The aim here is to find the biaxial strain in the (001) plane at which BaTi2PbO6 (Pmm2) has a mean nearest-neighbour distance of 2.059 Å, within 0.003 Å. The calculations use PBEsol in VASP 6.6.1. We only have calculations at -3, -1.5, 0, +1.5 and +3 %, so those are the settings to choose from.

A first calculation at 0 % comes out at 2.043 Å. The value so far is too low. Since stretching a crystal usually moves its atoms apart, the next setting to try is +1.5 %, which gives 2.059 Å. That is within the tolerance, so the search stops here.